Selecting from crystals of space group Fm-3m on the basis of maximum zone-centre phonon frequency without LO shift

To find which of 14 crystals of space group Fm-3m reaches a maximum zone-centre phonon frequency without LO shift of 942.33 cm⁻¹ within 20.00 cm⁻¹, calculations with PET-OMat-S in UPET are made candidate by candidate.

Values of the volume per atom for all candidates are available from earlier calculations and appear below.

```json
[
  {"candidate": "InAu3", "volume per atom (Å³)": 18.9},
  {"candidate": "Rb2WCl6", "volume per atom (Å³)": 30.1},
  {"candidate": "Sc2AlFeO6", "volume per atom (Å³)": 10.0},
  {"candidate": "SrLaNi2S6", "volume per atom (Å³)": 19.0},
  {"candidate": "VMoCl2F6", "volume per atom (Å³)": 14.2},
  {"candidate": "SrCaRu2O6", "volume per atom (Å³)": 12.3},
  {"candidate": "Ru3Si", "volume per atom (Å³)": 13.7},
  {"candidate": "Li3Au", "volume per atom (Å³)": 15.5},
  {"candidate": "Na3As", "volume per atom (Å³)": 23.2},
  {"candidate": "LiTl2SbI6", "volume per atom (Å³)": 41.7},
  {"candidate": "RbKCd2F6", "volume per atom (Å³)": 18.1},
  {"candidate": "Sc6Al2CN", "volume per atom (Å³)": 17.8},
  {"candidate": "Ca6SnBiN2", "volume per atom (Å³)": 23.6},
  {"candidate": "Sr2FeOsO6", "volume per atom (Å³)": 12.5}
]
```

The choice is guided by earlier results for crystals of space group Fm-3m: in these, a larger volume per atom mostly comes with a lower maximum zone-centre phonon frequency without LO shift.

The first candidate is SrLaNi2S6, and its maximum zone-centre phonon frequency without LO shift comes out as 378.79 cm⁻¹.

Since the result is too low, the next candidate has a smaller volume per atom. This is Sc2AlFeO6, at 10.0 Å³, and it gives 955.17 cm⁻¹.

Since this is within the tolerance of the target value, this crystal is the one that was looked for, found after two runs.